Search over biaxial strain in the (100) plane for a target strain normal to the plane of W2MoSi6 (C222)

This search looks for the biaxial strain in the (100) plane at which W2MoSi6 (C222) reaches a strain normal to the plane of 1.2 %, within 0.1 %. I ran the calculations with PBEsol in VASP. The available settings are limited to -2.4, -1.2, +1.2 and +2.4 %, and I have no runs at any other value.

I began with a run at +1.2 %, which gave -0.6 %. The last value was too low. Because a crystal that is stretched in a plane usually gets thinner across it, I chose -2.4 % for the next run, and it gave 1.3 %. The result lies within the tolerance of the target, so no further runs are needed. By interpolation between the runs, the value would equal 1.2 % at about -2.21 %.